Which of 8 films with (010) faces has an ionisation energy of 5.9 eV, within 0.1 eV? The ionisation energy is calculated with HSE06 in VASP, one candidate at a time. All structures were first relaxed with r2SCAN. Only then were the listed properties calculated, with a different method.

For each candidate, the band gap is already known from previous calculations:

```
candidate         crystal structure             film  band gap (eV)
In3SbP2(010)                   Imm2            6.4 Å           0.68
Sc5GaN6(010)                   C2/m            4.7 Å           0.45
GaIn3Sb2As2(010)                 Cm            4.4 Å           1.88
ZnCdO2(010)                      Cm            6.8 Å           2.28
Si5Sn(010)                     Imm2  5.9 Å, H-capped           1.77
BaNiF4(010)                  Cmc2_1            7.2 Å           5.35
PbO2(010)                      Pbcn           11.9 Å           1.18
TiO2(010)                      Pbca           13.8 Å           3.84
```

For films with (010) faces, previous results suggest a simple guide: where the band gap is larger, the ionisation energy is mostly higher as well. The candidates are picked with this in mind. The search starts with ZnCdO2(010), which gives 6.8 eV. That is too high, so the next candidate has a smaller band gap: Si5Sn(010), with 1.77 eV. It gives 4.7 eV. A straight line through the last two results puts the target at a band gap of about 2.06 eV. Of the candidates left, GaIn3Sb2As2(010) comes nearest (1.88 eV), and it gives 5.4 eV. The search stops here without a result. Applied to the results so far, the rule used in this search narrows the band gap of the wanted crystal to the interval from 1.88 eV to 2.28 eV. No untried candidate lies in that interval. The closest computed value is 5.4 eV, which is that of GaIn3Sb2As2(010).